Using Quantum ESPRESSO with PBEsol, we search for the thickness of a film with (110) faces at which the mean nearest-neighbour distance of NbP (I4_1md) equals 2.4432 Å, allowing 0.0010 Å. Runs can be performed at 3.5, 5.9, 8.2 and 10.6 Å, but not at any intermediate setting.

We start at 8.2 Å, which gives 2.4602 Å. Too high so far. To see which way to move, we add a run at 5.9 Å, giving 2.4513 Å.

Going further in the same direction, to 3.5 Å, yields 2.4429 Å. This matches the target of 2.4432 Å within the tolerance, so the search ends.